Search among 8 crystals that contain cadmium for a minimum direct gap of 0.608 eV, tolerance 0.040 eV. Method: AM05 in Elk 10.4.9, one candidate per run. Geometry relaxation was done with a different method, r2SCAN, before these calculations. The search starts from the known mean atomic mass of each crystal, listed here.

<table>
<tr><th>candidate</th><th>structure</th><th>mean atomic mass (u)</th></tr>
<tr><td>CdSe</td><td>wurtzite</td><td>95.69</td></tr>
<tr><td>CdPbSeS</td><td>Pmm2</td><td>107.66</td></tr>
<tr><td>CdTe</td><td>zinc blende</td><td>120.00</td></tr>
<tr><td>CdS</td><td>wurtzite</td><td>72.23</td></tr>
<tr><td>ZnCdSeS</td><td>Pmm2</td><td>72.21</td></tr>
<tr><td>CdH2</td><td>rutile</td><td>38.14</td></tr>
<tr><td>MgCdSeS</td><td>Pmm2</td><td>61.94</td></tr>
<tr><td>CdSe</td><td>zinc blende</td><td>95.69</td></tr>
</table>

The choice follows a trend seen in earlier results. For crystals that contain cadmium, those with a higher mean atomic mass mostly have a smaller minimum direct gap. First candidate: CdS. Its minimum direct gap is 1.153 eV. Above target. Next candidate: CdPbSeS, whose mean atomic mass is higher at 107.66 u. Result: 1.353 eV. CdPbSeS breaks the rule of thumb. Its result is further from the target, so the mean atomic mass alone is not enough. The search continues. We are above the target, so we go to CdTe, whose mean atomic mass of 120.00 u is higher. This gives 0.633 eV. This is the crystal that was looked for. The search ends after three runs.